Which of 12 crystals that contain chlorine has an effective hole mass of 0.476 mₑ within 0.080 mₑ? Candidates are calculated one after the other with PBEsol in Quantum ESPRESSO.

Values of band gap for each candidate, from earlier calculations, are listed below.

| candidate | structure | band gap (eV) |
|---|---|---|
| Li2Ag2BrCl3 | R3m | 2.35 |
| Mg2PCl | P-6m2 | 1.15 |
| Cs2Ge2Br3Cl3 | Cm | 0.75 |
| LaB2ClO4 | P-1 | 4.67 |
| Li2AgCl3 | Immm | 2.50 |
| Ag3Cl2F | I4/mmm | 0.46 |
| Cs2Pb2Br5Cl | Fmm2 | 1.69 |
| K3Ca2Cl7 | I4/mmm | 4.75 |
| CaCl2 | fluorite | 4.70 |
| Sr3NCl3 | Pm-3m | 1.11 |
| TlCl | CsCl type | 1.79 |
| PbCl2 | Pnma | 3.75 |

The selection uses a trend from earlier results for crystals that contain chlorine: where the band gap is larger, the effective hole mass is mostly larger.

PbCl2 is calculated first and gives 1.651 mₑ.

Too high. Moving to a smaller band gap, the next run is Mg2PCl (band gap 1.15 eV), with a result of 0.622 mₑ.

A straight line through the last two results puts the target at a band gap of about 0.78 eV. Of the remaining candidates, Cs2Ge2Br3Cl3 comes nearest (0.75 eV), and it gives 0.082 mₑ.

A linear estimate from the last two results gives a band gap of roughly 1.04 eV. The closest remaining candidate is Sr3NCl3 (1.11 eV), with a result of 0.528 mₑ.

This crystal is the one sought, and the search ends.